Finding a target transverse speed of sound among crystals of two elements

Among 9 crystals of two elements, we look for a transverse speed of sound of 2.376 km/s, within 0.100 km/s. Calculations with LDA in VASP test the candidates one after another.

The mean atomic mass of each candidate is already known:

<table>
<tr><th>candidate</th><th>structure</th><th>mean atomic mass (u)</th></tr>
<tr><td>CsCl</td><td>CsCl type</td><td>84</td></tr>
<tr><td>NiAg</td><td>WC type</td><td>83</td></tr>
<tr><td>CaSe</td><td>rock salt</td><td>60</td></tr>
<tr><td>Mg2Si</td><td>antifluorite</td><td>26</td></tr>
<tr><td>Ag2Se</td><td>Cmce</td><td>98</td></tr>
<tr><td>YH2</td><td>fluorite</td><td>30</td></tr>
<tr><td>CoRh</td><td>Pmmn</td><td>81</td></tr>
<tr><td>TaN</td><td>WC type</td><td>97</td></tr>
<tr><td>WO3</td><td>P6/mmm</td><td>58</td></tr>
</table>

Earlier results for crystals of two elements show a trend. Those with a higher mean atomic mass mostly have a lower transverse speed of sound. This guides the choice.

For YH2, the first candidate, the calculation gives 3.450 km/s. Above target, so the search turns to a higher mean atomic mass. WO3 has 58 u and gives 4.279 km/s. This goes against the rule of thumb. WO3 moved the result away from the target. Other factors matter besides mean atomic mass. The search continues. Since the result lies above the target, a crystal with a higher mean atomic mass is taken next: Ag2Se, at 98 u, which gives 1.190 km/s. A straight line through the last two results puts the target at a mean atomic mass of about 83 u. Of those left, NiAg comes nearest, at 83 u. It gives 2.375 km/s. That is close enough to 2.376 km/s. The search ends after four runs.